# Searching crystals of space group I-4 that contain selenium for a chosen effective hole mass

The aim was to find, among 12 crystals of space group I-4 that contain selenium, one whose effective hole mass is 0.15 mₑ to within 0.02 mₑ, calculating candidates one after another with PBEsol in GPAW 26.7.0. For each candidate the minimum direct gap is already known from earlier calculations:

```
candidate    minimum direct gap (eV)
GaCu2BSe4                      0.892
CdCu2SiSe4                     0.413
LiGa2CuSe4                     0.892
MgAg2GeSe4                     0.403
MgZnSnSe4                      1.195
TiZnCdSe4                      1.302
In2CdSe4                       0.855
MgCuAgSiSe4                    0.650
LiIn2AuSe4                     0.307
LiLaW2Se8                      0.384
Al2CuAgSe4                     0.896
Li2AlInSe4                     2.161
```

In earlier results for crystals of space group I-4 that contain selenium, the effective hole mass was mostly larger where the minimum direct gap was larger. The search uses this as a guide. The first candidate is MgAg2GeSe4, whose effective hole mass comes out as 0.18 mₑ. The value is above the target, and the next candidate therefore has a smaller minimum direct gap. For LiIn2AuSe4, with 0.307 eV, the result is 0.15 mₑ. This is within the tolerance, so the crystal sought has been found after two runs.